The task here is to pick out, from 12 crystals that contain copper, one with a density of 2.935 g/cm³ to within 0.100 g/cm³. The density is calculated one crystal after another, using MACE-MPA-0 in MACE 0.3.16.

For reference, the mean atomic mass of each candidate, known beforehand:

| candidate | mean atomic mass (u) |
|---|---|
| LaCuAg (P-6m2) | 103.4 |
| Al7GaCu4 (R3m) | 42.7 |
| Mg6GaCu (Amm2) | 34.9 |
| CaZn4Cu (Cmmm) | 60.9 |
| Mg2ZnCu3 (R-3m) | 50.8 |
| CuBiSe2 (R3m) | 107.6 |
| Pr2CuO4 (I4/mmm) | 58.5 |
| Al3CuRu (I4mm) | 49.1 |
| Al4Ni3Cu (Cmmm) | 43.4 |
| HfCu (CsCl type) | 121.0 |
| InCuGeSnO6 (R3) | 46.6 |
| Cu2ICl (R-3m) | 72.4 |

Among crystals that contain copper, a higher mean atomic mass has mostly gone with a higher density in earlier results, so the search uses that as a guide.

1. Candidate 1 is Al4Ni3Cu, with a density of 5.902 g/cm³.
2. That's too high, so next is a crystal with a lower mean atomic mass: Mg6GaCu, at 34.9 u. It gives 2.882 g/cm³.

That matches the target of 2.935 g/cm³, and the search is done after two runs.